The pressure at which the band gap of BaSe (rock salt) reaches 1.67 eV, within 0.01 eV, is sought by calculations with LDA in Quantum ESPRESSO 7.5. Calculations are available for 0, 1.5, 3 and 6 GPa only.

The first calculation, at 0 GPa, results in 1.71 eV. The first run was made at the extreme setting and gave a value that is too high, so only settings on one side remain. The next run, at 3 GPa, gives 1.59 eV. A linear estimate from the last two runs places the target at about 1.0 GPa, so the nearest available setting, 1.5 GPa, is used. It gives 1.65 eV. Neither 0 GPa nor 1.5 GPa, adjacent among the available settings, gives a result within the tolerance, although the target of 1.67 eV lies between them. The closest result, 1.65 eV, is obtained for 1.5 GPa. The target would be reached at about 1.0 GPa on a linear estimate.